This search goes through 8 crystals that contain potassium to find a band gap of 3.1 eV, within 0.1 eV. One candidate is calculated at a time, using PBEsol in GPAW 26.7.0. Previous calculations provide the formation energy for all candidates:

| candidate | structure | formation energy (eV/atom) |
|---|---|---|
| KScZr2O6 | I-42m | -3.128 |
| KNbO3 | P4mm | -2.620 |
| K4AgAuAs2 | C2/m | -0.434 |
| KHfPBr2 | P-6m2 | -1.218 |
| KBaFe4As4 | C2/m | -0.441 |
| K2Au3 | Immm | -0.265 |
| CsKScAgCl6 | P4/nmm | -1.826 |
| KCdCuS2 | I-4m2 | -0.661 |

In crystals that contain potassium, as earlier results show, the band gap mostly falls as the formation energy rises: a higher formation energy goes with a smaller band gap. This guides the search. KHfPBr2 is calculated first. The result is 0.5 eV. The result is below the target. A crystal with a lower formation energy is next, KScZr2O6 at -3.128 eV/atom, and it gives 3.1 eV. This crystal is the one that was looked for, and the search ends after two runs.